The question considered here is which biaxial strain in the (001) plane gives Ba2TiPbO6 (Amm2) a density of 6.919 g/cm³, to within 0.010 g/cm³. It is answered with PBE calculations carried out in Quantum ESPRESSO. The set of settings at which calculations were possible is limited to -0.75, 0, +0.75 and +1.5 %.

The first calculation, at 0 %, gives 6.853 g/cm³.

Given that the present result is too low, and given that stretching a crystal usually lowers its density, the appropriate next setting is -0.75 %. It gives 6.919 g/cm³.

Since this agrees with the target of 6.919 g/cm³ to within the tolerance, the search concludes after two runs.